Calculations with SevenNet-0 in SevenNet are run on 11 crystals that contain platinum, one after the other, until one has a Young's modulus of 61 GPa within 4 GPa. For each candidate, the formation energy from earlier calculations is shown in the table.

```
candidate          formation energy (eV/atom)
MnAl4Pt (I4/mmm)                       -0.500
Mn3Ni2Pt3 (P4mm)                       -0.112
NiAg2Pt (P3m1)                          0.096
Mn5Ni4Pt (P4/mmm)                      -0.106
FeCoPt (Imm2)                          -0.137
TaMnAlPt (F-43m)                       -0.599
Ni3Pd2Pt3 (P4mm)                        0.049
Co4PdPt2Ir (P2/m)                       0.013
PdPt2IrSi4 (Pm)                        -0.662
Fe7PdPt8 (Cmmm)                        -0.174
MnNiPtRu (Pmmm)                        -0.110
```

The choice is guided by earlier results for crystals that contain platinum. In these, the Young's modulus is mostly higher where the formation energy is higher.

First candidate: Co4PdPt2Ir. Result: 174 GPa. The result exceeds the target. We move to PdPt2IrSi4, with a lower formation energy of -0.662 eV/atom, and get 59 GPa. This meets the target of 61 GPa. The search ends here.